A crystal with a mean nearest-neighbour distance of 2.9470 Å, within 0.0400 Å, is sought among 12 crystals that contain magnesium. One candidate at a time is calculated with PET-OMat-S in UPET.

The candidates and their known mean atomic masses are listed below.

| candidate | mean atomic mass (u) |
|---|---|
| Mg5ZnCdSe7 (Imm2) | 60.9 |
| Mg4ReN4 (P-43m) | 37.7 |
| MgZnNi2 (Heusler) | 51.8 |
| MgCdGe2O4 (R3m) | 43.2 |
| Mg3ZnSe4 (Pm-3m) | 56.8 |
| MgZnCd2O4 (Amm2) | 47.3 |
| Mg3CdTe2Se2 (Pmmm) | 74.8 |
| MgAl2C2 (P-3m1) | 20.5 |
| Li4Mg3Bi (Im-3m) | 38.7 |
| La6MgPb (Cm) | 133.1 |
| MgSb2 (P2_1/m) | 89.3 |
| CaMgAsBr (Pmm2) | 54.8 |

Earlier results are available for crystals that contain magnesium. They show that the mean nearest-neighbour distance mostly rises with the mean atomic mass, so a higher mean atomic mass points to a larger mean nearest-neighbour distance. This guides the selection. For Mg4ReN4, the first candidate, the mean nearest-neighbour distance is 2.0873 Å. Since the value is too low, Mg3CdTe2Se2 is taken next for its higher mean atomic mass of 74.8 u. The result is 2.8792 Å. A linear estimate from the last two results places the target near a mean atomic mass of 78.0 u. The closest remaining candidate is MgSb2, at 89.3 u, which gives 2.9570 Å. This crystal meets the target within the tolerance. The search is complete.